Finding the thickness of a film with (100) faces that gives VO2 (P4_2/mnm) its target maximum atomic spin moment

We want the thickness of a film with (100) faces at which the maximum atomic spin moment of VO2 (P4_2/mnm) comes to 1.486 μB, give or take 0.010 μB. Calculations with PBE in VASP 6.6.1 should tell us. Keep in mind that the calculations can only be done at 6.9, 9.2, 11.5 and 13.7 Å.

Our first run is at 13.7 Å. It comes out at 1.277 μB. Run one was already at the end of the range, and the value was too low. That leaves one direction to go, so the next run used 11.5 Å. Result: 1.302 μB.

The step helped but did not reach the target, so the next run goes further, to 6.9 Å. It comes out at 1.488 μB. Good enough: it is inside the tolerance band around 1.486 μB, so no further runs are needed.

Here is the full list of runs described above, in order:

| thickness (Å) | max. spin moment of an atom (μB) |
|---|---|
| 13.7 | 1.277 |
| 11.5 | 1.302 |
| 6.9 | 1.488 |